For Zn13Fe (C2/m), which biaxial strain in the (001) plane gives a volume per atom of 14.799 Å³? A result within 0.009 Å³ counts. We find out with CHGNet 0.3.0 in the chgnet package. Pick from 0, +0.5, +1 and +1.5 %. Those are the only settings we can run.

First run: at 0 %, we get 14.627 Å³. With the value too low, we look to what we know: stretching a crystal usually gives it more volume. This points to +1 %, which gives 14.743 Å³. Draw a straight line through the last two results. It hits the target near +1.48 %. We run at +1.5 %, the closest setting we have, and get 14.801 Å³. That falls within the tolerance. We are done after three runs.